We go through 11 crystals of four elements one at a time, computing the minimum direct gap with PW91 in GPAW, until one lands within 0.1 eV of 0.4 eV. We take structures that were relaxed beforehand with PBE, not with the method of these calculations.

For guidance we list the known mean atomic mass of each candidate:

| candidate | structure | mean atomic mass (u) |
|---|---|---|
| SrTi2PbO6 | I4mm | 49 |
| Zr2HfTiO8 | P-4m2 | 45 |
| ZrHfSi2O8 | I-4 | 38 |
| ZrTiGe2O6 | P4/mmm | 38 |
| BaAg2SnSe4 | I222 | 98 |
| MgCdPb2O4 | Pm | 77 |
| Sc5AlIn2N8 | P3m1 | 37 |
| ZrTiSn2O6 | Amm2 | 47 |
| MgZn2CdTe4 | Pmm2 | 97 |
| ScAlBi2O6 | P4/mmm | 59 |
| Li16Ta2N8O | R-3 | 22 |

For crystals of four elements, earlier results link a higher mean atomic mass to a smaller minimum direct gap in most cases. That guides which candidate comes next. We begin the search at Li16Ta2N8O, which yields 3.5 eV. Since the value is too high, we try MgZn2CdTe4, which has a higher mean atomic mass (97 u). Result: 1.1 eV. The result lies above the target. Next is BaAg2SnSe4, whose mean atomic mass is higher (98 u), and it yields 0.4 eV. This crystal is the one the search looks for, so it stops here.